The question addressed here was at which thickness of a film with (11-20) faces the electron affinity of GaBN2 (R3m) would equal 2.727 eV to within 0.050 eV. It was answered with HSE06@PBE calculations in GPAW 26.7.0. The geometries used here were taken from earlier relaxations with PBEsol. The grid of settings comprised 4.3, 5.8, 7.2 and 8.6 Å only.

The search began at 7.2 Å, where the value was 2.875 eV. As the first result lay above the target and its dependence on the setting was not yet known, the next run was made at 4.3 Å. This gave 3.852 eV. As the last step had increased the distance to the target, the next run was made at 8.6 Å instead, with the result 2.740 eV. This was within the tolerance, and the search ended.